Which of the 12 crystals that contain tungsten has a minimum direct gap of 1.12 eV, within 0.04 eV? To answer this, candidates were calculated one after another with GLLB-SC in GPAW. Prior to these calculations, all structures were relaxed with rVV10. The mean atomic mass, which is already known for every candidate, is listed below.

| candidate | structure | mean atomic mass (u) |
|---|---|---|
| WMoO6 | Pm | 47.0 |
| WS2 | P6_3/mmc | 82.7 |
| WMoSe4 | P-6m2 | 99.3 |
| WTeSe | P-3m1 | 130.1 |
| WMoTe4 | Pmma | 131.7 |
| WMoTe4 | P-6m2 | 131.7 |
| WTe2 | R3m | 146.3 |
| WTe2 | P6_3/mmc | 146.3 |
| W2MoS6 | Cm | 72.9 |
| WMoTe3S | P3m1 | 115.8 |
| W4Te7Se | Pm | 142.3 |
| WSe2 | P6_3/mmc | 113.9 |

The selection relied on a trend seen in earlier results for crystals that contain tungsten, in which a higher mean atomic mass usually accompanies a smaller minimum direct gap.

We began with WSe2, for which the minimum direct gap was calculated to be 1.79 eV. To lower the value, a candidate with a higher mean atomic mass was selected. W4Te7Se, with 142.3 u, gave 1.09 eV. This crystal thus satisfies the target of 1.12 eV and concludes the search.